Which biaxial strain in the (0001) plane gives Nb3AlC2 (P6_3/mmc) the wanted density

Using the chgnet package with CHGNet 0.3.0, we vary the biaxial strain in the (0001) plane for Nb3AlC2 (P6_3/mmc) until its density comes to 6.616 g/cm³, within 0.009 g/cm³. Only the settings -2, -1, 0, +1 and +2 % can be computed, and the search is restricted to them.

Starting from 0 %, the calculation returns 6.673 g/cm³. The value so far is too high. Since stretching a crystal usually lowers its density, the next run moves to +1 %. It gives 6.632 g/cm³. The last step went the right way but not far enough, so we continue to +2 %. It gives 6.587 g/cm³. No setting meets the tolerance. The target of 6.616 g/cm³ lies between the results for +1 % and +2 %, which are neighbouring settings, but neither is close enough. The nearer one is +1 %, with 6.632 g/cm³. A straight line between the two results reaches the target at about +1.4 %.

Table of runs to date, in the order performed:

```
strain (%),density (g/cm³)
0,6.673
1,6.632
2,6.587
```